# Worked exercise: setting the volume per atom of AlGaIn2Se6 (R3) through the strain along [11-20] under uniaxial stress

Task: find the strain along [11-20] under uniaxial stress that gave AlGaIn2Se6 (R3) a volume per atom of 23.249 Å³, to within 0.005 Å³. The calculations were done with PET-MAD-S 1.6 in UPET 0.3.1. The available settings were -1.5, -1, -0.5 and 0 %, and no calculations were made between or beyond them.

We began at 0 % and obtained 23.320 Å³. Given a value that was too high, and given that stretching a crystal usually gives it more volume, the search moved to -0.5 %. The calculation returned 23.283 Å³. From the last two runs, a linear estimate put the target at about -0.96 %. The nearest setting we could use was -1 %. It gave 23.247 Å³. The value was within the tolerance of the target, which ended the search.

The following table summarises the runs in the order in which they were done.

| strain (%) | volume per atom (Å³) |
|---|---|
| 0 | 23.320 |
| -0.5 | 23.283 |
| -1 | 23.247 |